At what share of Cd replaced by Mg does the mean nearest-neighbour distance of CdO (zinc blende) equal 2.005 Å to within 0.010 Å? This is determined by PBEsol calculations in Quantum ESPRESSO 7.5. The set of permitted settings is restricted to 0, 25, 50, 75 and 100 %.

The first run, at 100 %, gives 1.981 Å.

An extreme setting was used first and gave a value below the target. The search is thus confined to the settings on the opposite side, of which 75 % is taken next. It yields 2.011 Å. The tolerance is met, and no further runs are needed. The search took two runs.